### Finding the share of Te replaced by Se that gives BiSbTe3 (R3m) a chosen lattice parameter c

The target is a lattice parameter c of 10.26 Å for BiSbTe3 (R3m), within 0.03 Å, and the variable to adjust is the share of Te replaced by Se. Each run was a calculation with PBE+D3(BJ) in VASP 6.6.1. Only a fixed set of settings was available for the calculations, namely 0, 16.7, 50, 83.3 and 100 %, so the answer has to be one of these.

Starting at 50 % gives a value of 10.09 Å. The result is too low, and a second point is needed to know which way to go. At 16.7 % the value is 10.25 Å. This is within the tolerance, so the search ended here.